Which pressure gives KLiNb2O6 (R32) a mean nearest-neighbour distance of 2.070 Å, within 0.003 Å? Runs with SevenNet-0 in SevenNet settle it. The available settings are 0, 3, 6 and 12 GPa, and no others can be run.

At 0 GPa the result is 2.106 Å. The value so far is too high. Since pressure usually brings the atoms closer together, the next setting is 3 GPa. It gives 2.087 Å. The last two results, joined by a straight line, hit the target at about 5.7 GPa. A run at 6 GPa, the nearest setting, gives 2.071 Å. Close enough to the target. Search finished after three runs.